The aim is to locate the pressure for which the mean nearest-neighbour distance of Ba2TiTaO6 (Fm-3m) comes to 2.167 Å within 0.001 Å, using WC in Quantum ESPRESSO. The calculations can only be done at 0, 1.5, 3 and 4.5 GPa, not at values in between.

The search begins at 0 GPa, which gives 2.186 Å.
Because pressure usually brings the atoms closer together, a result that is too high points toward 3 GPa. Running that setting gives 2.172 Å.
Drawing a straight line through the two most recent points puts the target near 4.1 GPa, so the next run is at 4.5 GPa, the closest setting available, and it yields 2.166 Å.
That falls within the tolerance, so no further runs are needed.